Goal: a strain normal to the plane of 0.970 % (tolerance 0.200 %) for HfPtTeSe3 (P3m1), by adjusting the biaxial strain in the (0001) plane. Method: PBE+D3(BJ) in VASP. My runs are restricted to a fixed set of settings, namely -2, -1, +1 and +2 %.

The first run, at −2 %, gave 1.718 %. So far the result is too high. It is known that a crystal that is stretched in a plane usually gets thinner across it. On that basis I continued with −1 %, which gave 0.870 %. At −1 % I obtained 0.870 %, which meets the target. In total I needed two runs.